Runs with PBEsol in VASP are used to find a crystal with a formation energy of -0.32 eV/atom, within 0.04 eV/atom. There are 8 crystals of space group P-62m that contain rhenium to choose from, and they are calculated one at a time. For each candidate, the mean nearest-neighbour distance is already known from previous calculations. The table collects these values.

```
candidate,mean nearest-neighbour distance (Å)
Re3S3N2,2.24
HfReSi,2.56
Re3Sb2S3,2.49
NbReSi,2.52
Re3P2S3,2.35
Hf6Ga2Re,2.79
Re3As2S3,2.42
Re3Bi2S3,2.49
```

Within crystals of space group P-62m that contain rhenium, the formation energy is mostly lower where the mean nearest-neighbour distance is larger. This rule from earlier results directs the search.

1. A first calculation for Re3Sb2S3 yields a formation energy of 0.32 eV/atom.
2. Too high a value calls for a larger mean nearest-neighbour distance. The next candidate is Hf6Ga2Re, at 2.79 Å. The result is -0.32 eV/atom.

The tolerance is met. The search ends after two runs.